Adjusting isotropic strain to set the volume per atom of WSi2 (I4/mmm)

The question is at which isotropic strain the volume per atom of WSi2 (I4/mmm) equals 14.2 Å³, to within 0.1 Å³. It is answered by PBE calculations carried out in the unnamed plane-wave code. Runs are available only at the following settings: -5.62, -0.86, 0, +1.31, +2.03, +2.24 and +4.34 %.

At +2.24 %, the calculated value is 14.6 Å³.

As a stretched lattice has more volume per atom, a value that is too high indicates on which side to continue. The next run uses +1.31 % and yields 14.2 Å³. The result agrees with the target of 14.2 Å³ within the tolerance. The search is complete after two runs.